Finding a crystal with a set Young's modulus among crystals that contain nitrogen

This part of the report searches 14 crystals that contain nitrogen for one with a Young's modulus of 324 GPa, within 10 GPa, and the Young's modulus of each candidate is calculated in turn with PET-OMat-S in UPET. The formation energy of each candidate is already known from earlier calculations and is listed in the table below.

\begin{tabular}{lr}
\hline
candidate & formation energy (eV/atom) \\
\hline
HfV4N5 (I4/m) & -1.21 \\
Hf3W5N8 (Pmm2) & -0.71 \\
ZrRu2N3 (P-3m1) & -0.26 \\
ScAlGa6N8 (C2/m) & -0.41 \\
TaNbN2 (C2) & -1.12 \\
Hf2TiNbN4 (Pmmm) & -1.59 \\
Ti2CrMo5N8 (P3m1) & -0.74 \\
WSiN2 (P3m1) & -0.60 \\
InBiN2 (R-3m) & 0.52 \\
CrMoN2 (Pmm2) & -0.47 \\
Zr2TaNbN4 (P-6m2) & -1.43 \\
ScIn2N3 (Immm) & -0.44 \\
Nb4WCN4 (P3m1) & -0.82 \\
MgZnC2N4 (I2\_12\_12\_1) & -0.39 \\
\hline
\end{tabular}

For crystals that contain nitrogen, earlier results indicate that a higher formation energy usually goes together with a lower Young's modulus. This helped in deciding which candidate to try.

The search begins with MgZnC2N4, for which the calculation gives 51 GPa.

Because the last result is too low, Hf2TiNbN4 was taken next, as its formation energy of -1.59 eV/atom is lower, and the calculation gives 339 GPa.

The last two results give a straight line that reaches the target at a formation energy of roughly -1.53 eV/atom, and Zr2TaNbN4, whose formation energy of -1.43 eV/atom is nearest among those left, gives 377 GPa.

This does not fit the rule of thumb, since the result for Zr2TaNbN4 is further from the target, which means that more than the formation energy is involved, and the search continues. Because the last result is too high, HfV4N5 was taken next, as its formation energy of -1.21 eV/atom is higher, and the calculation gives 365 GPa.

A linear estimate from the last two results places the target near a formation energy of -0.46 eV/atom. Among the candidates left, CrMoN2 is closest at -0.47 eV/atom, and its result is 389 GPa.

The value for CrMoN2 moved away from the target instead of toward it, so the formation energy is not the whole story, and further candidates were tried. Since the result is too high, I chose a crystal with a higher formation energy next, namely ScAlGa6N8 (-0.41 eV/atom), and it gives 326 GPa.

Since this result lies within the tolerance, this crystal is the one being looked for, and the search was complete after six runs.